Calculations with PET-MAD-S 1.6+D3(BJ) in UPET are used to find the strain along [1-100] under uniaxial stress at which In8Te2Se3S3 (P3m1) has a transverse strain of -0.337 %, to within 0.040 %. The choice is limited to -1.6, -0.8, +0.8 and +1.6 %, because runs were possible only at these settings.

We start at +1.6 %, which gives -0.415 %. Up to this point the value was too low. It is known that a crystal that is stretched in one direction usually shrinks across it, so the search moved to +0.8 % and obtained -0.203 %. The search ended without a match. Between the adjacent settings +0.8 % and +1.6 % the result passes -0.337 %, but neither setting is within the tolerance. The best is +1.6 %, with -0.415 %, and a straight line between the two points reaches the target at about +1.31 %.